Matching a target volume per atom across crystals that contain arsenic

Among 12 crystals that contain arsenic, we look for one with a volume per atom of 17.35 Å³ within 0.90 Å³. r2SCAN+rVV10 calculations in VASP 6.6.1 handle one candidate after the other. Each candidate comes with a known mean atomic mass, listed below.

```
candidate         structure  mean atomic mass (u)
SnAs              rock salt                    97
SbAsSe4              P4/mmm                    85
SbAsSe4                  I4                    85
GaAs            zinc blende                    72
BAsI6                  R-3m                   106
In3SbAs4              I-42m                    96
BAs               CsCl type                    43
GaAs               P6_3/mmc                    72
Nb2SnAs4              P-42m                    86
Zn2AsP3               P-6m2                    50
SiAsP3     cubic perovskite                    39
BAsI6                 Fm-3m                   106
```

This trend holds for crystals that contain arsenic in earlier results: as the mean atomic mass gets higher, the volume per atom mostly gets larger. It guides which candidate comes next.

1. First, we calculate GaAs (zinc blende) and obtain 22.56 Å³.
2. That is too high, so the next candidate has a lower mean atomic mass: Zn2AsP3, at 50 u. It gives 16.88 Å³.

This crystal meets the target, and the search ends.